## Finding a suitable ionisation energy among films that contain tellurium

In this example we search 13 films that contain tellurium for one with an ionisation energy of 5.6 eV, within 0.1 eV. Each candidate's ionisation energy is calculated in turn with HSE06@PBE in GPAW. These calculations start from crystal structures that had been relaxed with another method, namely LDA.

Before we begin, it helps to look at the band gap of each candidate, known from earlier calculations.

```
candidate         crystal structure                     film  band gap (eV)
GeSnTe2(010)                     Cm                    8.5 Å          0.781
Zr2TeSO2(100)                  P2_1                   11.6 Å          2.082
Zn2CdHg2Te5(010)                 Cm                    4.4 Å          2.553
AlAgTe2(110)                  I-42d                    8.8 Å          2.102
ZnHg2Te2Se(010)                   –  13 Å, Se at the surface          1.129
Pb3TeSeS(11-20)                P3m1                    4.3 Å          1.981
ZnHg2Te3(010)                     –  13 Å, Te at the surface          1.417
Ge5Te4S(010)                     Cm                    6.1 Å          0.746
ZnHg2Te2S(010)                    –   13 Å, S at the surface          0.918
AgInTe2(110)                  I-42d                    9.0 Å          1.804
MgSnTeS(11-20)                  R3m                   18.3 Å          0.809
YBiTeO2(100)                   I4mm                    7.8 Å          1.955
Pb2TeSe(11-20)                 R-3m                    8.8 Å          1.296
```

For films that contain tellurium, earlier results suggest that the ionisation energy is mostly higher where the band gap is larger. This is our guide in choosing the next candidate.

First, Zr2TeSO2(100): the calculation gives 5.8 eV. The result is above the target, so the next candidate should have a smaller band gap. We choose AgInTe2(110), with 1.804 eV, and get 5.5 eV. That falls within the tolerance, so the search among the crystals is complete.